### Tuning the mean nearest-neighbour distance of HgAs2O6 (P-31m) through the biaxial strain in the (0001) plane

To find the biaxial strain in the (0001) plane at which HgAs2O6 (P-31m) attains a mean nearest-neighbour distance of 1.9435 Å, within 0.0010 Å, we performed a series of PET-OMat-S calculations with UPET 0.3.1. Since runs are possible only at 0, +0.75, +1.5 and +2.25 %, the answer is restricted to these values.

Starting at 0 %, we obtain 1.9302 Å. It is known that stretching a crystal usually moves its atoms apart. As the current result was too low, this pointed to +0.75 % as the next setting, and the run there gave 1.9370 Å. The straight line defined by the last two results crosses the target at approximately +1.47 %, so the next run was made at +1.5 %, the nearest available setting. It yields 1.9440 Å. The result is thus within the tolerance, and the search concluded after three runs in total.